Target: a change in volume per atom of -1.466 %, give or take 0.100 %. Candidates: 9 point defects in crystals that contain sulfur. Method: HSE06 in the unnamed code, one crystal per run. From earlier calculations, the distance to the site's neighbours of each candidate is already known:

```
candidate    crystal structure                      defect  mean distance to neighbours (Å)
CuSbS2                    Pnma   C-doped, cell of 32 atoms                            2.022
Ir3S8                      R-3   N-doped, cell of 33 atoms                            2.025
Cu2ZnSnS4                I-42m  Ti-doped, cell of 40 atoms                            2.288
ZnS                     P6_3mc   C-doped, cell of 32 atoms                            2.201
Cu3SbS4                  I-42m  Ti-doped, cell of 32 atoms                            2.284
TiS                  NiAs type  Se-doped, cell of 36 atoms                            2.538
Nb3S4                   P6_3/m  Te-doped, cell of 28 atoms                            2.761
Mg3Pb4Se4S3                R3m  As-doped, cell of 42 atoms                            2.851
BeCd3S4                  P-43m  Se-doped, cell of 32 atoms                            2.285
```

The choice is guided by earlier results for point defects in crystals that contain sulfur, in which a larger distance to the site's neighbours mostly meant a larger change in volume per atom.

Starting with C-doped CuSbS2, we get a change in volume per atom of -1.673 %. Below target. Next is N-doped Ir3S8, with a larger distance to the site's neighbours of 2.025 Å. Result: -2.428 %. That is further off, although the distance to the site's neighbours of N-doped Ir3S8 pointed the other way. So the distance to the site's neighbours is only a guide. The search continues. Since that is too low, we pick a crystal with a larger distance to the site's neighbours, namely C-doped ZnS at 2.201 Å. It gives -1.512 %. That fits, so the search stops with this crystal after three runs.